# Target lattice parameter a for SrTiO3 (P4mm): search over pressure

The aim is to find the pressure at which the lattice parameter a of SrTiO3 (P4mm) reaches 3.778 Å, within 0.006 Å. This is determined by calculations with PBEsol in VASP 6.6.1. Runs can be performed at 0, 5, 10, 15 and 20 GPa, and at no other setting.

Run 1 is made at 0 GPa and gives 3.893 Å.

It is known that pressure usually shortens the lattice parameters. As the value was too high, the search moved to 5 GPa, and the result was 3.863 Å.

The linear estimate from the last two runs is about 19.2 GPa. The run is made at 20 GPa, the nearest available setting, and gives 3.782 Å.

This is within the tolerance, and the search was stopped after three runs.